A target work function among films with (110) faces that contain silicon

The aim is to find, among 12 films with (110) faces that contain silicon, one with a work function of 3.6 eV, within 0.1 eV. Candidates are calculated one by one with LDA in VASP 6.6.1.

Known values of the mean nearest-neighbour distance, from earlier calculations:

| candidate | crystal structure | film | mean nearest-neighbour distance (Å) |
|---|---|---|---|
| Co2NiSi6(110) | Immm | 9.2 Å | 2.277 |
| MoSiGe(110) | I4mm | 11.4 Å | 2.554 |
| Si2Sn(110) | I4_1/amd | 5.2 Å | 2.436 |
| TiTaSi4(110) | F222 | 4.1 Å | 2.490 |
| MnCo2Si(110) | Heusler | 3.9 Å | 2.325 |
| LaMgSi(110) | I4_1md | 7.7 Å | 2.701 |
| NiPtSi2(110) | P4mm | 9.2 Å | 2.330 |
| WSi2(110) | I4/mmm | 11.3 Å | 2.526 |
| CoNiSiSn(110) | P4mm | 4.5 Å | 2.325 |
| WSiGe(110) | I4mm | 11.6 Å | 2.544 |
| FeCoRuSi(110) | F-43m | 6.0 Å | 2.398 |
| W3Si4Ge2(110) | C2/m | 7.6 Å | 2.522 |

The choice is guided by earlier results for films with (110) faces that contain silicon: where the mean nearest-neighbour distance is larger, the work function is mostly smaller.

1. The search starts with W3Si4Ge2(110), which gives 4.5 eV.
2. That is too high, so the next candidate has a larger mean nearest-neighbour distance: LaMgSi(110), at 2.701 Å. It gives 3.6 eV.

This is the crystal that was looked for, so the search ends.